Selecting from crystals that contain caesium by electronic permittivity

This entry records a search among 12 crystals that contain caesium for one with an electronic permittivity of 3.89, within 0.08. Candidates are calculated one after another with r2SCAN, using the unnamed code. The minimum direct gap of each candidate, known from earlier calculations, is listed below.

```json
[
  {"candidate": "Cs4TiGeCl12 (R-3m)", "minimum direct gap (eV)": 2.57},
  {"candidate": "CsPH2O4 (P2_1)", "minimum direct gap (eV)": 6.06},
  {"candidate": "CsMgBr3 (P6_3/mmc)", "minimum direct gap (eV)": 4.94},
  {"candidate": "Cs3NbO8 (I-42m)", "minimum direct gap (eV)": 3.54},
  {"candidate": "CsInS2 (I4/mcm)", "minimum direct gap (eV)": 2.66},
  {"candidate": "ThCs2F6 (P-62m)", "minimum direct gap (eV)": 7.11},
  {"candidate": "Cs2ZrI6 (Fm-3m)", "minimum direct gap (eV)": 2.12},
  {"candidate": "CsRbPb2Cl6 (Pmn2_1)", "minimum direct gap (eV)": 3.89},
  {"candidate": "CsZnF3 (cubic perovskite)", "minimum direct gap (eV)": 5.32},
  {"candidate": "CsNbO3 (P4mm)", "minimum direct gap (eV)": 3.00},
  {"candidate": "Cs2YAgF6 (Fm-3m)", "minimum direct gap (eV)": 4.12},
  {"candidate": "Cs2Pb2O3 (R-3m)", "minimum direct gap (eV)": 1.64}
]
```

For crystals that contain caesium, previous results suggest that the electronic permittivity is mostly lower when the minimum direct gap is larger, and the candidates are chosen with this in mind.

The search starts with CsMgBr3, which gives 2.92. This is too low, so a crystal with a smaller minimum direct gap is tried next: CsInS2, whose minimum direct gap is 2.66 eV. It gives 4.30. The last two results, joined by a straight line, reach the target at a minimum direct gap of approximately 3.34 eV. The next candidate is therefore Cs3NbO8 (3.54 eV), giving 2.81. A linear estimate from the last two results points to a minimum direct gap of roughly 2.90 eV. The closest remaining candidate is CsNbO3, at 3.00 eV, which gives 3.91. That matches the target of 3.89, and the search stops after four runs.